### Pressure and the lattice parameter c of HgCdTe2 (P-4m2)

The task is to locate the pressure for which the lattice parameter c of HgCdTe2 (P-4m2) equals 6.49 Å, with a tolerance of 0.01 Å. All runs use PBEsol in SIESTA. Runs can be carried out at 0, 1, 2, 3 and 4 GPa, and at no other settings.

The first run, at 0 GPa, gives 6.51 Å. Given that pressure usually shortens the lattice parameters, and that the present value is too high, the setting 1 GPa follows. Its result is 6.46 Å. The target 6.49 Å falls between the results for 0 GPa and 1 GPa, which are adjacent settings. Both miss the tolerance. Closest: 0 GPa, at 6.51 Å. A straight line between the two results crosses the target near 0.4 GPa.